At which biaxial strain in the (110) plane does the band gap of MgO (rock salt) reach 5.72 eV, give or take 0.04 eV? Calculations with r2SCAN in VASP 6.6.1 can answer that. Results can be obtained for 0, +1.2, +2.4 and +3.6 % and nothing in between.

The search opens at +1.2 %, with a result of 5.47 eV. That lies below the target. To see which way to go, a second run is made at 0 %, and it gives 5.73 eV. This meets the target of 5.72 eV within the tolerance, so no further runs are needed. In all, the search took two runs. If we interpolate between the runs, exactly 5.72 eV falls at about +0.05 %.